The search concerned GaCuSe2 (I-42d): at which share of Ga replaced by Tl would its lattice parameter a be 5.596 Å, within 0.003 Å? It was carried out with PBEsol in the unnamed code. Calculations could be performed at 0, 6.25, 10 and 25 %, and at these settings alone.

At 0 %, the first calculation yielded 5.569 Å. The opening run sat at the limit of the available settings and fell short of the target. With every remaining setting lying on one side, 10 % followed and gave 5.595 Å. The result was therefore close enough to the target of 5.596 Å, and no further runs were made.